For Hf3TiTe8 (P2/m), the lattice parameter a depends on the share of Hf replaced by Zr. Runs with PBE+D3(BJ) in GPAW are used to find where it equals 6.6550 Å, within 0.0007 Å. Calculations can be run only at the settings 0, 33.3, 66.7 and 100 %.

The first run, at 66.7 %, gives 6.6518 Å.

With the value below the target, a probe at 0 % follows. It returns 6.6596 Å.

A linear estimate from the last two runs puts the target near 39 %. We run at 33.3 %, the closest available setting, and obtain 6.6550 Å.

This meets the target of 6.6550 Å within the tolerance. The search stops after three runs.